### Adjustment of strain along [100] under uniaxial stress to reach a specified density for ZrNbN2 (P4/mmm)

The strain along [100] under uniaxial stress required for the density of ZrNbN2 (P4/mmm) to reach 7.74 g/cm³, within a tolerance of 0.01 g/cm³, is located by a series of PBE runs in VASP. The accessible settings were limited to -1.5, -0.75, 0, +0.75 and +1.5 %, and no intermediate values were considered.

The first run, at +1.5 %, gives 7.65 g/cm³. Because stretching a crystal usually lowers its density and the current value was too low, 0 % was chosen for the next run, giving 7.70 g/cm³. Linear estimation based on the last two runs gives a setting of about -1.20 %. The run at -1.5 %, the closest available, results in 7.74 g/cm³. With this value, the target of 7.74 g/cm³ is reached within the tolerance after three runs, and the search was stopped.